The aim is to find the biaxial strain in the (001) plane for which ZrSi2Ge3N8 (C2) has a density of 5.26 g/cm³, with a tolerance of 0.02 g/cm³. Each run is a calculation with PBEsol in Quantum ESPRESSO 7.5. Keep in mind that runs exist for -3, -1.5, 0, +1.5 and +3 % only.

The search begins with a run at 0 %. The result is 5.05 g/cm³.

Given that the value is too low and that stretching a crystal usually lowers its density, the appropriate next setting is -3 %. It yields 5.27 g/cm³.

With this result the target of 5.26 g/cm³ is met, and the search ends.